The aim was to find which of 13 crystals of space group R3m had a maximum zone-centre phonon frequency without LO shift of 630 cm⁻¹, within 20 cm⁻¹. The maximum zone-centre phonon frequency without LO shift was calculated for one candidate at a time with PBEsol in the unnamed code. Earlier calculations had already given the volume per atom for every candidate, as shown in the following table.

| candidate | volume per atom (Å³) |
|---|---|
| TiTaC | 13.249 |
| Ga2In3As2P3 | 24.320 |
| SnPb3Te2Se2 | 30.246 |
| In5As3N2 | 22.634 |
| Al2Ga3SbP4 | 21.789 |
| Ga7Sb2As2P3 | 23.133 |
| NbVBC | 10.330 |
| BaNiIr2 | 22.028 |
| B7Sb2As2P3 | 13.859 |
| Mg2Hg2TeSe3 | 29.081 |
| Ga2In3As3P2 | 24.863 |
| Cs2TiBr3Cl3 | 31.602 |
| Hg2TeS | 29.794 |

Earlier results for crystals of space group R3m showed that those with a larger volume per atom mostly had a lower maximum zone-centre phonon frequency without LO shift. This guided the choice of candidates.

First, Mg2Hg2TeSe3 was calculated, giving 302 cm⁻¹.

Being too low, this pointed to a crystal with a smaller volume per atom. The choice was B7Sb2As2P3, with 13.859 Å³, and it gave 794 cm⁻¹.

This was too high, so a crystal with a larger volume per atom came next: Al2Ga3SbP4, with a volume per atom of 21.789 Å³. It gave 436 cm⁻¹.

No crystal was found. Over three runs, the computed values, together with the search rule, narrowed the expected volume per atom to the range from 13.859 Å³ to 21.789 Å³. No untried candidate lay in this range. The closest computed value was 794 cm⁻¹, for B7Sb2As2P3.